### Selecting from films with (100) faces by ionisation energy

The task is to find which of 14 films with (100) faces has an ionisation energy of 6.4 eV, within 0.1 eV. The ionisation energy is calculated for one candidate at a time, with PBEsol in SIESTA 5.4.2. Before these calculations, the structures were relaxed with r2SCAN, which is not the method used for the values themselves. Earlier calculations provide the band gap for each of the candidates, which we collect in the table below.

| candidate | crystal structure | film | band gap (eV) |
|---|---|---|---|
| GeO2(100) | rutile | 8.9 Å | 2.1 |
| Sc2O3(100) | C2/m | 22.5 Å | 3.7 |
| CdBiS2Br(100) | C2/m | 6.6 Å | 0.8 |
| Sc2GeTe4(100) | I-4m2 | 5.8 Å | 0.8 |
| Cd5TeSe2S2(100) | I-4m2 | 6.5 Å | 1.4 |
| BaZrS3(100) | Pnma | 14.2 Å | 1.1 |
| Li2GePbS4(100) | I-42m | 9.7 Å | 1.9 |
| NbCrO4(100) | I-4m2 | 7.7 Å | 0.4 |
| AlGa2N3(100) | Cmc2_1 | 9.5 Å | 2.3 |
| Mg5ZnO6(100) | C2/m | 6.3 Å | 3.3 |
| Pb2SeS(100) | P4/nmm | 6.4 Å | 0.7 |
| YSc4N5(100) | C2/m | 9.3 Å | 0.6 |
| Cu2SiTe3(100) | Imm2 | 4.2 Å | 0.9 |
| YOF(100) | P4/nmm | 9.5 Å | 4.2 |

To decide which candidate to try, we rely on earlier results for films with (100) faces, in which those with a larger band gap mostly also have a higher ionisation energy.

For the first candidate, Li2GePbS4(100), the calculation gives 6.0 eV. As this falls short, the next choice is AlGa2N3(100), whose band gap of 2.3 eV is larger, and its result is 5.9 eV. This goes against the rule of thumb, since AlGa2N3(100) lands further from the target. Other things than the band gap matter too, and the search carries on. Since the result is below the target, we turn to a crystal with a larger band gap, namely Sc2O3(100) (3.7 eV). It gives 6.4 eV. We have therefore found the crystal in question and can stop here.